## Gold-doped crystals that contain copper: a search by substitution energy

The candidates are 10 gold-doped crystals that contain copper. The goal is a substitution energy of −1.07 eV, within 0.05 eV. We calculate the substitution energy of one candidate after another, with r2SCAN in the unnamed code.

We already have the distance to the site's neighbours of each candidate from earlier calculations. They are listed below.

| candidate | crystal structure | defect | mean distance to neighbours (Å) |
|---|---|---|---|
| Al3NiCuPt | R3m | Au-doped, cell of 24 atoms | 2.7892 |
| GaCuSe2 | I-42d | Au-doped, cell of 40 atoms | 2.5755 |
| Th8Cd3Cu | P422 | Au-doped, cell of 24 atoms | 2.8475 |
| AlCu | C2/m | Au-doped, cell of 30 atoms | 2.6591 |
| AlCuPt2 | P4/mmm | Au-doped, cell of 32 atoms | 2.7650 |
| CaCu2O3 | Pmmn | Au-doped, cell of 48 atoms | 2.0644 |
| LaCu2Ge2 | I4/mmm | Au-doped, cell of 25 atoms | 2.5742 |
| CuSn | NiAs type | Au-doped, cell of 32 atoms | 2.7505 |
| Al2CoCu | Cmmm | Au-doped, cell of 36 atoms | 2.5412 |
| Cu4Pd | C2/m | Au-doped, cell of 30 atoms | 2.6229 |

Earlier results for gold-doped crystals that contain copper help here. In these, the substitution energy is mostly lower when the distance to the site's neighbours is larger. The calculation for Au-doped Cu4Pd comes first. It gives a substitution energy of 0.27 eV. Too high. Next is Au-doped Th8Cd3Cu, whose distance to the site's neighbours is larger (2.8475 Å). The result is −1.07 eV. This crystal matches the target. The search ends.